The task here is to find the pressure at which the mean nearest-neighbour distance of HgMo4Pb (C2/m) comes to 2.7215 Å, within 0.0020 Å. We answer it by calculation with PBEsol in GPAW 26.7.0. Calculations are available only at the following settings: 0, 3, 6 and 12 GPa.

We begin at 0 GPa and obtain 2.7330 Å. The value so far is too high. Since pressure usually brings the atoms closer together, the next setting lies on the side that corrects this, and it is 6 GPa. It gives 2.7127 Å.

A straight line through the last two runs reaches the target at about 3.4 GPa. The nearest setting available is 3 GPa, which gives 2.7226 Å. The result meets the target of 2.7215 Å within the tolerance, which ends the search after three runs.

The following table summarizes the runs just described, listed in the order in which they were made.

| pressure (GPa) | mean nearest-neighbour distance (Å) |
|---|---|
| 0 | 2.7330 |
| 6 | 2.7127 |
| 3 | 2.7226 |